For FeNi (P4/mmm), the mean nearest-neighbour distance depends on the pressure. This search finds the pressure that gives a mean nearest-neighbour distance of 2.41 Å, within 0.01 Å. The calculations are done with PBEsol in the unnamed code. Only the settings 0, 5, 10 and 15 GPa are available for runs.

A first calculation is made at 0 GPa. It returns 2.47 Å. The current value is too high. It is known that pressure usually brings the atoms closer together. The search therefore moves to 5 GPa, which gives 2.45 Å. A linear estimate from the last two runs puts the target near 15.0 GPa. The closest setting that can be used is 15 GPa. It gives 2.41 Å. The target of 2.41 Å is reached within the tolerance. The search stops after three runs.